**Formation energy among crystals of four elements**

We calculate the formation energy of 14 crystals of four elements one after the other with PBEsol in VASP 6.6.1, until a value lies within 0.100 eV/atom of -1.087 eV/atom. The mean atomic mass of each candidate is known in advance:

| candidate | structure | mean atomic mass (u) |
|---|---|---|
| Al2GaIn2N5 | Cm | 42.3 |
| Cs2Mg2SbP | P4mm | 77.9 |
| Li3La2YO6 | C2/m | 40.3 |
| Mg3Cd3Se2S4 | P3m1 | 58.0 |
| SrCaPd4P4 | Cmmm | 67.7 |
| NaLi3Ta4O12 | R32 | 48.0 |
| HfTaMoSi6 | P2 | 69.3 |
| Ba2CaWS6 | I4/m | 69.1 |
| GeSn2Pb4C | P-4m2 | 143.9 |
| ZrTi2Ta2N5 | R3m | 61.9 |
| AlCd2AgS4 | Pmn2_1 | 61.0 |
| InFeCuMo | P4mm | 82.5 |
| Hg4PbTe4Se | R3m | 159.9 |
| Cs2AuBiBr6 | P4/mmm | 115.1 |

Among crystals of four elements, a higher mean atomic mass has mostly gone with a higher formation energy in earlier results, and the search uses this as a guide.

We start with NaLi3Ta4O12: -2.753 eV/atom. That is too low, so a crystal with a higher mean atomic mass comes next: Cs2AuBiBr6, with a mean atomic mass of 115.1 u. It gives -1.121 eV/atom. This value matches the target of -1.087 eV/atom within the tolerance, so the search ends with this crystal.